Our task is to find a crystal. It should have a formation energy of -0.797 eV/atom, within 0.030 eV/atom. The candidates are 13 crystals of space group R-3 that contain sulfur, and we calculate them one by one with PBEsol in GPAW 26.7.0.

Each candidate has a known mean atomic mass. The following table lists them.

| candidate | mean atomic mass (u) |
|---|---|
| Ti3MnS6 | 39.09 |
| Cu3BiS3 | 70.83 |
| LuScB2S6 | 43.39 |
| Cr2S3 | 40.03 |
| Ti3NiS6 | 39.47 |
| NiMo6S8 | 59.39 |
| YScB2S6 | 34.78 |
| MgTiS3 | 33.67 |
| Mn3RuS8 | 43.53 |
| Mo6SbS8 | 63.60 |
| ScInB2S6 | 37.38 |
| LaCu3S3 | 60.82 |
| Li2VBiS6 | 46.62 |

The mean atomic mass is a good guide here. For crystals of space group R-3 that contain sulfur, earlier results show that a higher mean atomic mass mostly means a higher formation energy. We choose candidates with this in mind. Let us begin with Mn3RuS8. Its formation energy is -0.630 eV/atom. The value lies above the target. The next candidate should have a lower mean atomic mass. ScInB2S6 has 37.38 u, and it gives -0.779 eV/atom. This is the crystal we were looking for. The search stops here.